**Candidates from crystals that contain gallium with a prescribed band gap**

We sought, among 11 crystals that contain gallium, a crystal with a band gap of 1.81 eV, within 0.08 eV. The band gap was calculated for one candidate at a time with LDA (VWN) in FLEUR. The atomic positions and cell parameters used were those obtained from a previous PBE relaxation. For all candidates, the mean atomic mass is available beforehand, as listed below.

| candidate | structure | mean atomic mass (u) |
|---|---|---|
| Ga2SbN | P3m1 | 68.8 |
| Sc3GaN4 | P4/mmm | 32.6 |
| AlGaIn2O6 | R3 | 42.2 |
| Ga2Pt | I4/mcm | 111.5 |
| AlGaIn2N4 | Cm | 47.8 |
| Sc2GaN3 | Immm | 33.6 |
| Hf4AlGa | P4/mcc | 135.1 |
| Sc3GaInN5 | Cm | 38.9 |
| ScAlGa2O6 | R3 | 30.7 |
| AlGa5N6 | Cm | 38.3 |
| GaInO3 | P6_3/mmc | 46.5 |

Previous results for crystals that contain gallium show a general tendency for the band gap to be smaller when the mean atomic mass is higher, and candidates were chosen with this in mind.

The calculation for Ga2SbN, the first candidate, gives 0.00 eV.

Since the result is too low, a candidate with a lower mean atomic mass was selected, namely ScAlGa2O6 (30.7 u), which gives 3.63 eV.

A linear estimate from the two most recent results places the target near a mean atomic mass of 49.8 u. The nearest remaining candidate is AlGaIn2N4, with 47.8 u, which yields 0.73 eV.

Joining the last two points by a straight line suggests a mean atomic mass of roughly 41.4 u. We therefore calculated AlGaIn2O6 (42.2 u), the closest of those left, obtaining 1.86 eV.

The search thus ends with this crystal, whose value agrees with the target of 1.81 eV within the tolerance.